Screening crystals of space group P3m1 by formation energy

Using r2SCAN in the unnamed code, we calculate the formation energy of 8 crystals of space group P3m1 one at a time until one lies within 0.04 eV/atom of −0.42 eV/atom.

Known values of the mean nearest-neighbour distance from earlier calculations are given for all candidates in the table below.

| candidate | mean nearest-neighbour distance (Å) |
|---|---|
| InCuAuSn | 2.678 |
| BeCdHgSe3 | 2.438 |
| Ga2In4Sb5N | 2.577 |
| YScInN3 | 2.319 |
| Al3NiIrRu | 2.524 |
| Ti2MoCN2 | 2.108 |
| Nb4As3C | 2.501 |
| ZnCd3Se4 | 2.578 |

The search is guided by earlier results for crystals of space group P3m1: where the mean nearest-neighbour distance is larger, the formation energy is mostly higher too.

For YScInN3, the first candidate, the calculation gives −1.33 eV/atom. We need a higher value and therefore a larger mean nearest-neighbour distance. The next candidate, ZnCd3Se4 (2.578 Å), yields −0.76 eV/atom. The last two results, joined by a straight line, point to a mean nearest-neighbour distance near 2.732 Å. Running InCuAuSn, whose mean nearest-neighbour distance of 2.678 Å is the nearest among those left, gives −0.14 eV/atom. The search ends without a match. Based on the results so far and the search rule, the wanted crystal should have a mean nearest-neighbour distance between 2.578 Å and 2.678 Å, but none of the untried candidates falls in that range. The closest result came from InCuAuSn, with −0.14 eV/atom.